A sequence of runs with MACE-MPA-0 in MACE is carried out to identify the pressure at which the lattice parameter b of Si5Sn (Imm2) equals 11.9676 Å within 0.0050 Å. The settings considered here are restricted to 0, 0.5, 1 and 1.5 GPa.

The search is begun at 0 GPa, where 12.0300 Å is found.

It is known that pressure usually shortens the lattice parameters. With the current value too high, the calculation was therefore repeated at 0.5 GPa, which yielded 12.0053 Å.

The last step went in the right direction but not far enough, so 1 GPa is tried next. It gives 11.9810 Å.

From a straight line through the two most recent results, the target is expected at about 1.28 GPa. The run is made at 1.5 GPa, the nearest available setting, and gives 11.9572 Å.

The target of 11.9676 Å lies between the results for the neighbouring settings 1 GPa and 1.5 GPa, but neither result falls within the tolerance. The closest is 1.5 GPa, with 11.9572 Å. Linear interpolation between the two results places the target at about 1.28 GPa.